### Adjusting strain along [111] under uniaxial stress to bring BaTiO3 (cubic perovskite) to a target minimum direct gap

I want the strain along [111] under uniaxial stress at which BaTiO3 (cubic perovskite) has a minimum direct gap of 1.691 eV, to within 0.010 eV. The runs are PBE calculations in Quantum ESPRESSO. Structure relaxation was done earlier, with PBEsol. I can only run the calculations at -3.6, -2.4, -1.2 and 0 %.

The first setting I try is 0 %. Result: 1.980 eV. With the first run at an end of the range and its value too high, only settings on one side remain. I tried -2.4 % and got 1.796 eV. Drawing a straight line through the last two results, I expect the target near -3.8 %. I run the closest setting, -3.6 %, and get 1.696 eV. That is within the tolerance. At -3.6 % the value is 1.696 eV, reached after three runs.